Task: among 8 crystals with the zinc-blende structure that contain tellurium, locate one whose band gap lies within 0.10 eV of 0.73 eV. Each candidate gets its own PBE calculation in VASP.

The volumes per atom of the candidates come from earlier calculations and are listed below.

```
candidate,volume per atom (Å³)
BaTe,60.64
PbTe,49.31
SrTe,52.18
BiTe,47.33
WTe,28.41
BeTe,22.76
HgTe,36.84
TiTe,30.52
```

For crystals with the zinc-blende structure that contain tellurium, earlier results link a larger volume per atom to a larger band gap in most cases. That guides which candidate comes next.

Starting candidate BiTe. Result: 0.00 eV.

That is too low, so we move to a crystal with a larger volume per atom: SrTe, at 52.18 Å³. It gives 2.77 eV.

We fit a straight line to the last two results and find a volume per atom of about 48.61 Å³. Among the rest, PbTe (49.31 Å³) is nearest. It gives 0.77 eV.

That matches 0.73 eV, and the search ends with this crystal after three runs.